For ZnCdO2 (R3m), the biaxial strain in the (10-10) plane that gives a volume per atom of 14.310 Å³, within 0.020 Å³, is sought with PBE calculations in the unnamed code. The search is limited to runs at -1.5, 0, +1.5 and +3 %.

Run one: 0 %, with 14.470 Å³. It is known that stretching a crystal usually gives it more volume. With the current value too high, the next setting is -1.5 %, giving 14.299 Å³.

This is within tolerance of the target, 14.310 Å³, and the search ends after two runs. Interpolating between runs puts exactly 14.310 Å³ at about -1.40 %.